**Which biaxial strain in the (0001) plane gives MgGeN2 (P3m1) the wanted volume per atom**

This search looks for the biaxial strain in the (0001) plane at which the volume per atom of MgGeN2 (P3m1) comes to 12.36 Å³, within 0.03 Å³, using PBEsol in Quantum ESPRESSO. The available runs cover 0, +1, +2 and +3 % and no other settings.

The search begins at +1 %, with a result of 12.16 Å³. The value so far is too low. Since stretching a crystal usually gives it more volume, the search moves to +2 %, which gives 12.34 Å³. This lies within the tolerance of the target, so the search ends here.